## Searching among crystals that contain nitrogen for a crystal with a chosen band gap

The aim is to find which of 13 crystals that contain nitrogen has a band gap of 1.956 eV, within 0.100 eV, calculating one candidate at a time with r2SCAN in VASP 6.6.1. As input, the calculations used structures previously relaxed with PBE.

The mean atomic mass is already known for each candidate and is listed below.

\begin{tabular}{lrr}
\hline
candidate & structure & mean atomic mass (u) \\
\hline
Fe4N & P-43m & 47.48 \\
CrN & rock salt & 33.00 \\
YAl2N3 & Cm & 30.82 \\
NaSiGeN3 & Cm & 27.62 \\
Al2GaIn2N5 & R3m & 42.34 \\
HfSi4PbN8 & P1 & 43.58 \\
GaIn3As2N2 & R3m & 74.01 \\
ZnFe3N & Pm-3m & 49.38 \\
Sc3InN4 & Fmmm & 38.21 \\
SiGe5N8 & R-3m & 35.95 \\
YAlN2 & R3m & 35.98 \\
Ta3Nb2VN6 & P-6 & 71.97 \\
TaNbCN & P3m1 & 74.97 \\
\hline
\end{tabular}

For crystals that contain nitrogen, earlier results indicate that band gap mostly falls where mean atomic mass is higher. The search uses this to pick candidates. The first candidate is CrN, with a band gap of 0.000 eV. Since the result is too low, NaSiGeN3 is chosen next for its lower mean atomic mass of 27.62 u, and it gives 3.368 eV. Joining the last two results by a straight line gives a mean atomic mass of about 29.88 u. YAl2N3, with 30.82 u, is nearest among those left and yields 2.866 eV. Closest so far is YAl2N3, at 2.866 eV. Based on the results and the search rule, the wanted mean atomic mass lies between 30.82 u and 33.00 u, but none of the candidates still untried falls there. The search is therefore closed without a match.